**Progress report: searching crystals of space group P2 for a chosen lattice parameter c**

We are looking for a crystal among 9 crystals of space group P2 whose lattice parameter c is 6.218 Å, to within 0.030 Å. Each candidate is calculated with PBE+D3(BJ) in the unnamed plane-wave code, one after the other.

To guide the choice, the table gives the mean atomic mass of every candidate, which we already have.

<table>
<tr><th>candidate</th><th>mean atomic mass (u)</th></tr>
<tr><td>ScNbCl8</td><td>42.1</td></tr>
<tr><td>ZrHfCl8</td><td>55.3</td></tr>
<tr><td>ScVCl8</td><td>37.9</td></tr>
<tr><td>ZrHfI8</td><td>128.5</td></tr>
<tr><td>ZrHfBr8</td><td>90.9</td></tr>
<tr><td>PdPtTe2Se2</td><td>119.1</td></tr>
<tr><td>ZrHfF8</td><td>42.2</td></tr>
<tr><td>HfTiCl8</td><td>51.0</td></tr>
<tr><td>Zr2HfTaS8</td><td>66.5</td></tr>
</table>

Within crystals of space group P2, earlier results link a higher mean atomic mass to a larger lattice parameter c in most cases. This relation shapes the choice of candidates. A first run for ScVCl8 yields 6.086 Å. That is too low, so the next candidate should have a higher mean atomic mass. We chose HfTiCl8, whose mean atomic mass is 51.0 u, and it gives 6.230 Å. That matches the target of 6.218 Å within the tolerance, and the search ends after two runs.